Goal: the pressure where Y4SiO8 (C2/m)'s band gap comes to 3.42 eV, within 0.01 eV. Calculations are done with PBEsol in SIESTA. The crystal structures were relaxed beforehand with a different method, r2SCAN. The choice of setting is limited to 0, 1.5, 3 and 6 GPa.

Start at 0 GPa. The result is 3.35 eV.

Run one used an end setting and came out too low. That leaves settings on one side only. Next is 3 GPa, which gives 3.42 eV. This meets the target 3.42 eV. No further runs are needed.